For GaInAs2 (P3m1) we ask which biaxial strain in the (11-20) plane gives a volume per atom of 27.831 Å³ within 0.080 Å³. The answer comes from a series of PBE calculations carried out in VASP 6.6.1. Our choice is restricted to -1.5, 0, +1.5 and +3 %, because these are the only settings at which a run can be done.

Our first calculation is at 0 %. It gives 26.698 Å³.
The value so far is too low. Since stretching a crystal usually gives it more volume, the next run uses +1.5 %, which gives 27.255 Å³.
Drawing a straight line through the last two points, we expect the target at about +3.1 %. At +3 %, the nearest setting we can use, the result is 27.860 Å³.
That is within the tolerance, and the search ends here.